For 13 crystals that contain phosphorus, the formation energy is computed one by one with SevenNet-l3i5+D3(BJ) using SevenNet, until a value of −0.59 eV/atom within 0.09 eV/atom is found.

Each candidate is listed with its mean atomic mass, which is known beforehand.

```
candidate       structure  mean atomic mass (u)
AlBPN                 R3m                 20.69
GaP              wurtzite                 50.35
ScPO4            I4_1/amd                 23.32
In2PO5                P-1                 42.58
P2O5                 Fdd2                 20.28
Ga5AsP4               R3m                 54.74
NbPO5              P4/nmm                 29.12
SbAsP2                 P1                 64.66
Zn2PI                 R3m                 72.16
TaNbP2O10            P4mm                 35.41
AlGa10InAs2P10         P1                 54.11
In3As2P                C2                 87.55
Ga3In2As4P            R3m                 76.95
```

Earlier results for crystals that contain phosphorus show that a higher mean atomic mass mostly goes with a higher formation energy. This is used to guide the choice of candidates.

The search is begun with SbAsP2, for which 0.03 eV/atom is obtained. Since the result is too high, a lower mean atomic mass is required. The candidate GaP (50.35 u) gives −0.39 eV/atom. A straight line through the last two results puts the target at a mean atomic mass of about 43.54 u. Of the candidates left, In2PO5 comes nearest, at 42.58 u. It gives −1.91 eV/atom. On the basis of the results obtained and the rule by which the search was guided, the wanted crystal is expected to have a mean atomic mass between 42.58 u and 50.35 u. No untried candidate falls within this range, and the search is therefore closed without a match. The closest result, −0.39 eV/atom, was obtained for GaP.